## Finding the strain along [11-20] under uniaxial stress that gives Zn5SeS4 (R3m) the band gap we want

We want the strain along [11-20] under uniaxial stress at which the band gap of Zn5SeS4 (R3m) reaches 1.37 eV, within 0.01 eV, and we find it with PBE calculations in Quantum ESPRESSO 7.5. The runs are limited to -2.25, -1.5, -0.75 and 0 %, and nothing in between.

Running first at -1.5 %, we get 1.40 eV.

We're above the target, but with a single run we can't tell which direction helps. So we run at -2.25 % and get 1.36 eV. That is within the tolerance, so we stop here after two runs.